At which biaxial strain in the (010) plane does the band gap of GeSnSe2 (Pmn2_1) reach 1.067 eV, within 0.020 eV? We answer this with HSE06@PBE calculations in GPAW 26.7.0. The structures used here had already been relaxed with another method, rev-vdW-DF2. Only 0, +1.2, +2.4 and +3.6 % can be chosen as settings for a run.

We begin with +3.6 %, which gives 1.348 eV. With the first run at one end of the range giving too high a value, the search can only continue toward the other end. The next step is +2.4 %, which yields 1.202 eV. Drawing a straight line through the last two points, we expect the target at about +1.3 %. At +1.2 %, the nearest setting we can use, the result is 1.053 eV. That is within the tolerance, and the search ends here.